**Screening crystals that contain iodine for a target bulk modulus**

Task: find which of 11 crystals that contain iodine has a bulk modulus of 52 GPa, within 1 GPa. The bulk modulus is calculated for one candidate at a time with PBEsol in VASP.

Earlier calculations give the formation energy of each candidate:

\begin{tabular}{lrr}
\hline
candidate & structure & formation energy (eV/atom) \\
\hline
Fe2AsI & P-6m2 & 0.142 \\
Sr2PI & R-3m & -1.521 \\
Tl3I2Br & P4/mmm & -0.774 \\
Mg2AsI & P3m1 & -0.639 \\
In2IBr & C2/m & -0.657 \\
Rb2IBrO6 & R3m & -0.932 \\
LiIO3 & P6\_3 & -1.121 \\
CsRb3I2Br2 & I4mm & -1.733 \\
RbKIBr & P4/mmm & -1.726 \\
Li2AgI3 & Cmc2\_1 & -1.029 \\
CuAg3I4 & P-43m & -0.333 \\
\hline
\end{tabular}

In earlier results on crystals that contain iodine, formation energies and bulk moduli mostly rise together, a higher formation energy going with a higher bulk modulus. The search relies on this.

Run 1: Rb2IBrO6, giving 23 GPa.

Next, with a higher formation energy: Fe2AsI (0.142 eV/atom), giving 52 GPa.

The search stops here, since this crystal matches 52 GPa.